The question was at which share of Si replaced by Ge the lattice parameter a of Si (Ia-3) would reach 6.8814 Å, within 0.0200 Å. Calculations with PET-OMAD-S in UPET were used to answer it. Only the settings 0, 25, 62.5, 87.5 and 100 % were open to calculation.

The search began at 25 %, where the value came out at 6.6746 Å.

As the result lay below the target and the direction was not yet known, a second run was made at 0 %. This gave 6.5994 Å.

The change had moved the value away from the target. The search therefore turned to the other side, at 87.5 %, which gave 6.8879 Å.

This result met the target of 6.8814 Å within the tolerance, which ended the search after three runs.

By interpolation between the runs, exactly 6.8814 Å corresponded to about 85.6 %.

The following table gathers all the runs in the order in which they were made.

| share replaced (%) | a (Å) |
|---|---|
| 25 | 6.6746 |
| 0 | 6.5994 |
| 87.5 | 6.8879 |